I am looking for the share of In replaced by Ga at which the volume per atom of In4SbP3 (P-43m) comes to 21.6 Å³ (within 0.3 Å³), using PBEsol+D3(BJ)-ATM in the unnamed code. I have set up calculations at 0, 25, 50, 75 and 100 % only. Settings between these values are not possible.

At 0 % I get 26.8 Å³.

Since the first value, taken at one end of the available settings, was too high, the remaining candidates all lie on a single side. Next comes 25 %, and it gives 25.4 Å³.

Fitting a line to the last two runs puts the target at about 93 %, so I went to 100 % as the nearest setting. It gives 21.5 Å³.

With that, the target of 21.6 Å³ is met within the tolerance, after three runs in total.